We are looking among 11 crystals of four elements for one with a minimum direct gap of 4.7 eV, to within 0.1 eV. Each candidate is calculated separately with PBE0 in VASP. Keep in mind that the geometries were taken from a PBEsol relaxation done beforehand. We have the mean atomic mass for all candidates in hand. Here it is.

```
candidate	structure	mean atomic mass (u)
NaTiCuN2	P-4m2	32.48
FePdAs2Se2	P2_1	78.34
Na2NbPO6	R32	26.59
Ba2TiPbO6	Fm-3m	62.57
Zn2HgTeSe2	P3m1	102.82
Mg2SiSnSb4	I-4	85.31
Sr2TaAlO6	R-3	47.92
Sc2GaInO6	P-3m1	37.04
BaSrTi2O6	Amm2	41.67
SiGeSn2O8	Cmm2	38.84
GaTlCu2S4	I-4	66.18
```

Earlier results tell us that for crystals of four elements, the minimum direct gap is mostly smaller when the mean atomic mass is higher. That guides the choice here.

1. We begin with NaTiCuN2 and obtain 3.3 eV.
2. Since we fell short, we look for a lower mean atomic mass. Na2NbPO6, at 26.59 u, gives 4.7 eV.

This is close enough to the target of 4.7 eV, and the search ends with this crystal after two runs.